The aim is to find the biaxial strain in the (001) plane for which AlGa2As2P (I-4m2) has a mean nearest-neighbour distance of 2.458 Å, with a tolerance of 0.001 Å. Each run is a calculation with PBE in Quantum ESPRESSO. Results can be looked up for the settings 0, +1, +2 and +3 %, but not for any intermediate setting.

The search begins with a run at 0 %. The result is 2.439 Å. We know that stretching a crystal usually moves its atoms apart. With the value too low, the next run uses +2 % and gives 2.458 Å. That is close enough to the target of 2.458 Å, and the search ends after two runs.